This search looked for the biaxial strain in its plane that gave Sn4Te4Se3S (single layer) a mean nearest-neighbour distance of 2.807 Å, within 0.002 Å. The mean nearest-neighbour distance was calculated with PBE, using CP2K 2026.2. The only settings at which runs could be carried out were -1, 0, +1 and +2 %.

The search began at 0 %, with a result of 2.818 Å.
At this point the value was too high. From physics, stretching a crystal usually moves its atoms apart. Following this, −1 % was run next and gave 2.806 Å.
This was within the tolerance of the target, so the search ended.